The task: find the share of Hf replaced by V at which HfN (rock salt) has a mean nearest-neighbour distance of 2.2324 Å, to within 0.0100 Å. We compute with r2SCAN in the unnamed code. Runs are possible at 0, 25, 50, 75 and 100 %, and at no other setting.

The search begins at 100 %, which gives 2.0500 Å. We start at the end of the available settings, and the value comes out too low. The remaining settings all lie on one side, so we take 75 % next and find 2.1194 Å. The last two runs, joined by a straight line, reach the target near 34 %. The run at 25 %, the nearest setting, returns 2.2372 Å. That is close enough to the target 2.2324 Å, and the search ends. It takes three runs in total.